## Strain along [111] under uniaxial stress needed for a chosen maximum zone-centre phonon frequency without LO shift in InP (zinc blende)

At which strain along [111] under uniaxial stress does the maximum zone-centre phonon frequency without LO shift of InP (zinc blende) reach 305.08 cm⁻¹, within 0.50 cm⁻¹? We answer this with PBE+D3(BJ) calculations in CP2K 2026.2. We can only run the calculations at -2, -1, 0, +1 and +2 %.

Starting at 0 % yields 299.02 cm⁻¹.
Below target. With only one run the direction is unclear, so we test -2 %, which gives 305.42 cm⁻¹.
This is within the tolerance, so the search ends.